Using GLLB-SC in GPAW, I went through 14 crystals that contain silicon one at a time to find one with a minimum direct gap of 3.806 eV, allowing 0.300 eV. All structures had been relaxed with r2SCAN first, and the calculations here were done on those.

I already had the mean atomic mass for all candidates:

```json
[
  {"candidate": "SiGe5N8 (Pm)", "mean atomic mass (u)": 35.95},
  {"candidate": "SnSiO4 (Pmmm)", "mean atomic mass (u)": 35.13},
  {"candidate": "SiSnPb2As4 (I-4)", "mean atomic mass (u)": 107.61},
  {"candidate": "Si2Ge3Sn (Imm2)", "mean atomic mass (u)": 65.46},
  {"candidate": "SiSn (wurtzite)", "mean atomic mass (u)": 73.40},
  {"candidate": "Si3Sn (Cmcm)", "mean atomic mass (u)": 50.74},
  {"candidate": "Y2SiGeO7 (Cm)", "mean atomic mass (u)": 35.50},
  {"candidate": "Si2GeO6 (C222)", "mean atomic mass (u)": 24.98},
  {"candidate": "SiGe2Sn (I-42d)", "mean atomic mass (u)": 73.01},
  {"candidate": "Si5GeN8 (I-4)", "mean atomic mass (u)": 23.22},
  {"candidate": "Si3Sn3N8 (P-6)", "mean atomic mass (u)": 39.46},
  {"candidate": "Si2GeSnO8 (C2)", "mean atomic mass (u)": 31.29},
  {"candidate": "SiSn3O8 (P2/m)", "mean atomic mass (u)": 42.68},
  {"candidate": "Si2SnO6 (C222)", "mean atomic mass (u)": 30.10}
]
```

In earlier results for crystals that contain silicon, the minimum direct gap was mostly smaller when the mean atomic mass was higher, which I used to pick the next candidate.

The first candidate was SiSn, and its minimum direct gap came out as 0.523 eV. That was too low, so I took a crystal with a lower mean atomic mass next: SiSn3O8, with a mean atomic mass of 42.68 u. It gave 3.651 eV. The answer was SiSn3O8, at 3.651 eV against a target of 3.806 eV, found after two runs.